**Which of the crystals of space group Pmm2 reaches the wanted bulk modulus?**

The goal is a bulk modulus of 48.74 GPa, within 5.00 GPa, among 12 crystals of space group Pmm2. We calculate candidates one by one with SevenNet-l3i5 in SevenNet 0.13.0.

The table below lists the volume per atom of each candidate from earlier calculations.

<table>
<tr><th>candidate</th><th>volume per atom (Å³)</th></tr>
<tr><td>ZnCdTeSe</td><td>29.583</td></tr>
<tr><td>TaNb3As2P2</td><td>17.044</td></tr>
<tr><td>Pt4PbBi2Sb</td><td>23.015</td></tr>
<tr><td>SrZr2PbO6</td><td>15.085</td></tr>
<tr><td>Al3Ga3As2P4</td><td>21.663</td></tr>
<tr><td>Cu5Ag7Sn3Sb</td><td>17.645</td></tr>
<tr><td>Ni3Ag2AuSn2</td><td>15.962</td></tr>
<tr><td>ScInN2</td><td>12.347</td></tr>
<tr><td>GaCu6Ge</td><td>12.662</td></tr>
<tr><td>Zn4Te3S</td><td>27.058</td></tr>
<tr><td>AgIrW2</td><td>15.865</td></tr>
<tr><td>ZnBe2CdTeSe3</td><td>23.209</td></tr>
</table>

Earlier results for crystals of space group Pmm2 suggest a rule of thumb. If the volume per atom is larger, the bulk modulus is mostly lower, and this steers the search.

First comes Cu5Ag7Sn3Sb, with a result of 85.21 GPa. We need a lower result, so we take Al3Ga3As2P4, with a larger volume per atom of 21.663 Å³. The calculation gives 74.88 GPa. Since the value is too high, we try ZnBe2CdTeSe3, which has a larger volume per atom (23.209 Å³). It gives 54.22 GPa. The result is too high. Next comes Zn4Te3S, whose volume per atom is larger at 27.058 Å³, and it yields 49.40 GPa. This crystal matches the target of 48.74 GPa, and the search ends.